The task is to find, among 15 crystals of space group I4mm, a crystal with a volume per atom of 14.811 Å³, within 0.400 Å³. Candidates are calculated one at a time with PBEsol in VASP.

The candidates and their known mean atomic mass are as follows.

```json
[
  {"candidate": "SrAuSi3", "mean atomic mass (u)": 73.77},
  {"candidate": "SrPd2BiP", "mean atomic mass (u)": 108.08},
  {"candidate": "NiCu4Ag2", "mean atomic mass (u)": 75.52},
  {"candidate": "Ni2Pt2Si3Ge", "mean atomic mass (u)": 83.05},
  {"candidate": "PrBC", "mean atomic mass (u)": 54.58},
  {"candidate": "Zr2HfCN2", "mean atomic mass (u)": 66.83},
  {"candidate": "Cs3RbI2Br2", "mean atomic mass (u)": 112.23},
  {"candidate": "SrTi2PbO6", "mean atomic mass (u)": 48.65},
  {"candidate": "Sr3NbAlO7", "mean atomic mass (u)": 41.23},
  {"candidate": "NiCuSn", "mean atomic mass (u)": 80.32},
  {"candidate": "Ba3VRhO7", "mean atomic mass (u)": 56.49},
  {"candidate": "HfNb2Mo2N5", "mean atomic mass (u)": 62.62},
  {"candidate": "In2Ni3Pd", "mean atomic mass (u)": 85.36},
  {"candidate": "TiTaVC3", "mean atomic mass (u)": 52.63},
  {"candidate": "FeCoPt", "mean atomic mass (u)": 103.29}
]
```

Among crystals of space group I4mm, those with a higher mean atomic mass have mostly had a larger volume per atom in earlier results, and the search uses this as a guide. The first candidate is SrTi2PbO6, with a calculated volume per atom of 12.094 Å³. The result is too low. The next candidate, Ba3VRhO7, has a higher mean atomic mass (56.49 u) and gives 13.940 Å³. A straight line through the last two results puts the target at a mean atomic mass of about 60.19 u. Of the remaining candidates, HfNb2Mo2N5 comes nearest (62.62 u) and gives 10.496 Å³. The result of HfNb2Mo2N5 did not follow the working rule and moved away from the target. Other factors besides the mean atomic mass are involved, and further candidates are calculated. With the result too low, the search turns to a higher mean atomic mass. NiCu4Ag2, with 75.52 u, gives 12.725 Å³. The linear estimate from the last two results is a mean atomic mass of about 87.59 u. In2Ni3Pd, with 85.36 u, is the nearest remaining candidate. Its result is 14.954 Å³. The result agrees with the target of 14.811 Å³ within the tolerance. The search ends with this crystal.